Choice of biaxial strain in the (11-20) plane for a target mean nearest-neighbour distance in BaSr2Ti2SnO9 (P3m1)

The biaxial strain in the (11-20) plane at which the mean nearest-neighbour distance of BaSr2Ti2SnO9 (P3m1) equals 2.146 Å, to within 0.001 Å, is found by calculations in LAMMPS with rigid-ion Morse. Admissible settings: 0, +1, +2 and +3 %. No intermediate values can be computed.

First run: 0 %, result 2.139 Å. The value so far is too low. Since stretching a crystal usually moves its atoms apart, the next run uses +1 %. It gives 2.146 Å. This meets the target 2.146 Å within the tolerance. The search ends, having taken two runs.